Candidate selection for a required mean nearest-neighbour distance among crystals that contain oxygen

We require a crystal, from 12 crystals that contain oxygen, whose mean nearest-neighbour distance is 2.066 Å (tolerance 0.010 Å). Each candidate is calculated in turn with SevenNet at the SevenNet-l3i5 level.

The candidates and their known mean atomic masses are listed below.

| candidate | structure | mean atomic mass (u) |
|---|---|---|
| Al2TlCuO4 | P-6m2 | 48 |
| BaTi2PbO6 | Pmm2 | 54 |
| Mg2ZnHgO4 | P4mm | 47 |
| Y4AsClO4 | C2/m | 53 |
| HfSnO4 | P-4m2 | 60 |
| Mg2Zn4CdSnO8 | P1 | 42 |
| BaSrZrHfO6 | F-43m | 59 |
| Mg4VO5 | I4/m | 23 |
| TaV2MoO8 | Cmmm | 42 |
| Sr3Cu2PbO6 | C2 | 58 |
| Al2O3 | R-3c | 20 |
| Ba4PtO6 | R-3c | 76 |

In crystals that contain oxygen, earlier calculations show the mean nearest-neighbour distance tending to be larger when the mean atomic mass is higher. Candidates are chosen with this in mind. The first candidate is Ba4PtO6, with a mean nearest-neighbour distance of 2.346 Å. The value exceeds the target. We therefore moved to Al2TlCuO4, whose mean atomic mass is lower at 48 u, and obtained 1.972 Å. The last two results, joined by a straight line, point to a mean atomic mass of about 55 u. BaTi2PbO6, with 54 u, is the closest remaining candidate and gives 2.036 Å. The straight line through the two latest results meets the target at a mean atomic mass of about 57 u. Among the remaining crystals Sr3Cu2PbO6, with 58 u, is closest, and its result is 2.149 Å. Outcome: no match found. The guiding rule, taken together with the results so far, places the mean atomic mass of the required crystal between 54 u and 58 u. No untried candidate lies in that interval. Closest result recorded: BaTi2PbO6, with 2.036 Å.